Calculations with PBE+D3(BJ) in VASP 6.6.1 are used to identify which of 12 crystals that contain hydrogen has a band gap of 5.56 eV, within 0.20 eV. The candidates are treated one at a time. The volume per atom of each candidate is known from earlier calculations and is listed below.

\begin{tabular}{lrr}
\hline
candidate & structure & volume per atom (Å³) \\
\hline
H4CO & P2\_12\_12\_1 & 8.37 \\
RbH & rock salt & 26.17 \\
Sc12H & P1 & 23.11 \\
Na3HSe & Pm-3m & 17.47 \\
Sn8HSe8 & F-43m & 24.89 \\
NaH & rock salt & 13.11 \\
H23C2NO10 & P1 & 10.75 \\
HSe12 & C2 & 22.99 \\
BH12C3N & R3m & 7.77 \\
HC2 & P6/mmm & 9.61 \\
AgH8O4F & P1 & 11.71 \\
ZrHSe2 & P-3m1 & 17.23 \\
\hline
\end{tabular}

The choice is guided by earlier results for crystals that contain hydrogen, in which those with a larger volume per atom mostly have a smaller band gap. Starting with H23C2NO10, the calculation gives a band gap of 4.70 eV. As the value falls short of the target, the next candidate is chosen with a smaller volume per atom. This is H4CO (8.37 Å³), which yields 5.62 eV. This crystal is therefore the one sought, and the search ends.